**Locating a target band gap within crystals that contain arsenic**

r2SCAN calculations in GPAW are used to identify, among 10 crystals that contain arsenic, a crystal whose band gap equals 0.7 eV within 0.1 eV. One candidate is calculated at a time. Prior to these calculations, all structures were relaxed with PBEsol.

For every candidate, the mean atomic mass is already available and is listed below.

```
candidate          mean atomic mass (u)
Al4SbAs2P (I-4)                      51
Sc2GaAs2P (P-6m2)                    57
Al7Ga2As6P3 (Cm)                     48
GaSb2AsP2 (P3m1)                     75
Ga2AsN (P3m1)                        57
FeAsCl (Pmn2_1)                      55
B2AsN (P3m1)                         28
GaInSbAs (P3m1)                      95
SiAsPO7 (P2_1)                       25
Ga2AsP (F-43m)                       61
```

In previous results for crystals that contain arsenic, the mean atomic mass and the band gap tend to move in opposite directions, so a higher mean atomic mass is taken to indicate a smaller band gap when candidates are selected. A value of 0.0 eV is obtained for Sc2GaAs2P, the first candidate. As the result is too low, Al7Ga2As6P3 is calculated next, its mean atomic mass of 48 u being lower. It yields 1.7 eV. Since this result is too high, a crystal with a higher mean atomic mass is selected next: FeAsCl, with 55 u, which gives 0.7 eV. This result is within the tolerance, so this crystal was identified as the one sought.